## The share of N replaced by C that gives Ta3Nb4VN8 (Cm) a chosen lattice parameter a

For Ta3Nb4VN8 (Cm), the lattice parameter a depends on share of N replaced by C. The aim is a value of 16.57 Å, within 0.02 Å. The calculations are done with MACE-MPA-0 in MACE. The settings at which a calculation may be performed are restricted to 0, 25, 62.5, 75 and 100 %.

At 0 %, the first run yields 16.36 Å. The first run used a setting at one end of the range. Its result was too low. Only settings on one side remain. The next run uses 25 %. It gives 16.39 Å. The value moved toward the target. It did not reach it. A run at 75 %, further in the same direction, gives 16.57 Å. This is within the tolerance. The search ends here.